**Finding the biaxial strain in the (100) plane at which BaCaMn2Bi4 (P4mm) reaches a target mean nearest-neighbour distance**

Sought: the biaxial strain in the (100) plane that brings the mean nearest-neighbour distance of BaCaMn2Bi4 (P4mm) to 3.0300 Å, within 0.0020 Å. Each run uses PBEsol in VASP 6.6.1. Runs are restricted to -2, -1, 0, +1 and +2 %, and the search is confined to these settings.

The first run, at 0 %, gives 3.0514 Å. It is known that stretching a crystal usually moves its atoms apart. Because the current value is too high, the next run used -2 % and obtained 3.0305 Å. This is within the tolerance. The search is complete after two runs.